Find which of 14 crystals of four elements has a minimum direct gap within 0.100 eV of 1.342 eV. Each candidate is calculated in turn, using GLLB-SC in GPAW. The geometries used here come from relaxations with rev-vdW-DF2. The candidates are listed below with their mean atomic mass, which is known beforehand.

\begin{tabular}{lrr}
\hline
candidate & structure & mean atomic mass (u) \\
\hline
MgZn2SnO4 & Cm & 42.22 \\
GeBiSbTe4 & R3m & 130.54 \\
CdGeSn2O4 & Cm & 60.81 \\
CaSnI2F2 & P4mm & 75.10 \\
Ge2BiSb3Te8 & Cm & 124.31 \\
ZrSn2SeS5 & P3m1 & 63.10 \\
Sn2BiSb3Te8 & Pm & 130.89 \\
WMo3Te5S3 & Pm & 100.49 \\
Ge2Sb4Te7Se & Cm & 114.61 \\
TiSn2SeS5 & P3m1 & 58.28 \\
Ge2SbAsTe5 & P3m1 & 108.88 \\
ScGe2SbS5 & P3m1 & 52.48 \\
HfSn2SeS5 & P3m1 & 72.80 \\
GeSnBi4Se8 & C2/m & 118.50 \\
\hline
\end{tabular}

In earlier results for crystals of four elements, the mean atomic mass and minimum direct gap mostly move in opposite directions, a higher mean atomic mass going with a smaller minimum direct gap. This shapes the choice.

Starting with TiSn2SeS5, the calculated minimum direct gap is 0.716 eV. The value is too low. Moving to a lower mean atomic mass, MgZn2SnO4 (42.22 u) gives 3.120 eV. Linearly, the target corresponds to a mean atomic mass of about 54.10 u. Among the remaining crystals, ScGe2SbS5, with 52.48 u, is nearest. It gives 1.327 eV. This crystal therefore meets the requirement, which ends the search.